For Bi2Te3 (single layer), we look for the biaxial strain in its plane that brings the maximum zone-centre phonon frequency without LO shift to 151 cm⁻¹, allowing a deviation of 1 cm⁻¹, and we do so by running PBEsol calculations in GPAW. We should keep in mind that runs are possible only at -1, 0, +1 and +2 %.

Starting at 0 %, we obtain 148 cm⁻¹. The value is below the target, but from one run alone we cannot tell in which direction to go. A second run at +1 % gives 145 cm⁻¹.

If we draw a straight line through the last two results, it meets the target at roughly -1.0 %. We therefore run at -1 %, the closest setting available, and obtain 151 cm⁻¹. This meets the target of 151 cm⁻¹ within the tolerance, which brings the search to an end.